Setting the volume per atom of Mn2Ni2N (Cmmm) by adjusting the pressure

Using MACE-MPA-0 as run in MACE, calculations are performed for Mn2Ni2N (Cmmm) at several values of the pressure until its volume per atom lies within 0.04 Å³ of 10.61 Å³. The calculations are possible at the settings 0, 3, 6 and 12 GPa and at no others.

At 0 GPa, the first run gives a value of 10.98 Å³.
Pressure lowers the volume per atom, as is known from physics. With the current value too high, this fixes the side on which the next setting lies, and 3 GPa was therefore run. Its result was 10.79 Å³.
A linear estimate from the last two points puts the target at roughly 5.8 GPa. The next run is therefore made at 6 GPa, the nearest available setting, and gives 10.60 Å³.
This result lies close enough to the target, so no further runs are needed.